I want to find which of 11 films with (0001) faces has an electron affinity of 4.50 eV, within 0.10 eV. I calculate the electron affinity for one candidate at a time with HSE06@PBE in GPAW. The structures are not relaxed at this level. I took them from an LDA relaxation done beforehand.

I collected the band gap of the candidates from earlier calculations:

| candidate | crystal structure | film | band gap (eV) |
|---|---|---|---|
| Ge3N4(0001) | P6_3/m | 7.7 Å | 2.028 |
| Al2O3(0001) | R-3c | 6.5 Å | 6.659 |
| In2O3(0001) | R-3c | 4.8 Å | 2.748 |
| NaLiNb2O6(0001) | – | 9 Å, Na at the surface | 5.527 |
| GaP(0001) | R-3m | 6.3 Å | 2.206 |
| LiNbO3(0001) | – | 9 Å, Li at the surface | 5.988 |
| MgCd2Sn3O9(0001) | – | 15 Å, Mg at the surface | 3.300 |
| Ag3AuS2(0001) | R32 | 5.5 Å | 1.476 |
| ZnCd2Sn3O9(0001) | – | 15 Å, Zn at the surface | 3.219 |
| CdSnO3(0001) | – | 15 Å, Cd at the surface | 3.113 |
| Si15Sb2N18(0001) | – | 7 Å, Sb at the surface | 2.352 |

I go by a trend among films with (0001) faces: a larger band gap usually comes with a smaller electron affinity.

1. The first candidate is GaP(0001), and its electron affinity comes out as 2.74 eV.
2. That falls short, so I went to a smaller band gap with Ag3AuS2(0001) (1.476 eV): 4.43 eV.

This is within tolerance, so the search ends here after two runs.